Which of the crystals that contain sulfur comes closest to the wanted minimum direct gap

The goal is a crystal with a minimum direct gap of 3.78 eV, within 0.20 eV, from among 9 crystals that contain sulfur. Each candidate is computed separately using G0W0@PBE in VASP 6.6.1. Prior to the calculations, each structure was relaxed using r2SCAN. For all candidates, the mean atomic mass is known in advance. The values are as follows.

```
candidate     structure  mean atomic mass (u)
PbS           rock salt                119.63
ZrSO       half-Heusler                 46.43
BeS            P4_2/mnm                 20.54
Li2YScS4           C2/m                 34.50
GaTlS2           I4/mcm                 84.56
KPH2SO3              Cm                 19.02
ZrTiSn2S8          C2/m                 52.75
NaS               P-62m                 27.52
AlGaS3               Cc                 38.58
```

Among crystals that contain sulfur, a higher mean atomic mass has mostly gone with a smaller minimum direct gap in earlier results. The choice of candidates follows this.

The first candidate is ZrSO. Its minimum direct gap comes out as 2.08 eV. To raise the value, a candidate with a lower mean atomic mass is taken: BeS, at 20.54 u. The result is 5.47 eV. The last two results, taken on a straight line, point to a mean atomic mass near 33.45 u. The next candidate is therefore Li2YScS4, at 34.50 u, which gives 3.42 eV. A linear estimate places the target at a mean atomic mass of about 32.05 u. Among those not yet calculated, NaS comes closest with 27.52 u. It yields 3.73 eV. The search is complete. This crystal is the one that was looked for.